This search concerns Sn (diamond): which pressure brings its mean nearest-neighbour distance to 2.820 Å, within 0.002 Å? Each run is a calculation with PBE+D3(BJ) in CP2K. Only the settings 0, 0.5, 1, 1.5 and 2 GPa are available for runs.

The search begins at 0 GPa, with a result of 2.856 Å. The value obtained is too high. Physically, pressure usually brings the atoms closer together. The search accordingly proceeds to 0.5 GPa, with a result of 2.844 Å. A linear estimate through the two latest runs gives about 1.50 GPa. The run at the nearest setting, 1.5 GPa, yields 2.821 Å. The target is 2.820 Å, and this result falls within the tolerance. The search ends after three runs.